# Locating a crystal with a set minimum direct gap among crystals of space group Cm that contain arsenic

This report covers a search among 12 crystals of space group Cm that contain arsenic for a minimum direct gap of 1.689 eV within 0.050 eV. Each candidate is calculated separately with HSE06@PBE in GPAW 26.7.0. The crystal structures were relaxed with PBEsol beforehand.

The table below gives the mean atomic mass of every candidate, known in advance.

| candidate | mean atomic mass (u) |
|---|---|
| Al3In3As2P4 | 58 |
| GaIn4AsP4 | 73 |
| Ga4AsP3 | 56 |
| Al4In2As5P | 62 |
| Al6SbAsP4 | 40 |
| Al5As4P | 47 |
| AlIn3As4 | 84 |
| YAl2Ga2InAs6 | 71 |
| Al6Sb3As2P | 59 |
| InB5As6 | 52 |
| Ga4SbAsP2 | 67 |
| Al2Ga3As5 | 64 |

The choice of candidates follows a trend seen earlier for crystals of space group Cm that contain arsenic. Where the mean atomic mass is higher, the minimum direct gap is mostly smaller.

First candidate: AlIn3As4. Calculated minimum direct gap: 0.855 eV. The value falls short of the target. Next is Ga4SbAsP2, which has a lower mean atomic mass (67 u). Result: 0.971 eV. Below target. The next candidate, Ga4AsP3, has a lower mean atomic mass of 56 u and returns 2.198 eV. A straight line through the last two results puts the target at a mean atomic mass of about 61 u. Of the remaining candidates, Al4In2As5P (62 u) is nearest. It gives 2.010 eV. Too high. Moving to a higher mean atomic mass, Al2Ga3As5 (64 u) is calculated and yields 1.712 eV. The value agrees with 1.689 eV within tolerance, which identifies this crystal as the one being searched for.